Using PBEsol in VASP, we look for the share of Ag replaced by Au at which Ag (fcc) has a Poisson's ratio of 0.390, give or take 0.004. Runs are limited to 0, 25, 50, 75 and 100 %, and no other setting can be chosen.

We start at 25 % and obtain 0.377. The result lies below the target. A second run at 50 % is needed to find the direction, and it gives 0.390. The result is within the tolerance, which ends the search.